**Matching a set density within a group of crystals with the spinel structure**

Task: find which of 12 crystals with the spinel structure has a density of 4.091 g/cm³ within 0.100 g/cm³, calculating the density with r2SCAN in VASP for one candidate at a time.

The table gives the known mean atomic mass for every candidate.

```
candidate  mean atomic mass (u)
MgTi2O4                      26
In2CdO4                      58
CaCo2S4                      41
MgSc2Se4                     61
ZnCr2O4                      33
Cr2HgS4                      62
In2CuO4                      51
Na2LiF4                      18
In2CdSe4                     94
In2CdS4                      67
Mg2GeO4                      26
Ni2CuS4                      44
```

For crystals with the spinel structure, earlier results link a higher mean atomic mass mostly to a higher density. The next candidate is picked accordingly.

In2CdO4 comes first and yields 6.875 g/cm³.

Too high, hence Na2LiF4, with mean atomic mass 18 u, which is lower. It gives 2.443 g/cm³.

By a straight line through the last two results, the target lies at a mean atomic mass of about 33 u, so ZnCr2O4 (33 u) is next: 5.325 g/cm³.

Above the target, so a lower mean atomic mass is needed: MgTi2O4, at 26 u, gives 4.035 g/cm³.

This is the crystal sought. The search took four runs.